Search over biaxial strain in the (100) plane for a target volume per atom of Pt2Si (I4/mmm)

Which biaxial strain in the (100) plane gives Pt2Si (I4/mmm) a volume per atom of 15.63 Å³, to within 0.02 Å³? This is determined by calculations with r2SCAN in VASP 6.6.1. The choice of setting is restricted to 0, +1.2, +2.4 and +3.6 %.

Run 1, at 0 %: 15.48 Å³. The search moves to +1.2 %, because the value is too low and stretching a crystal usually gives it more volume. At +1.2 % the result is 15.63 Å³. This matches the target within tolerance. Two runs in total.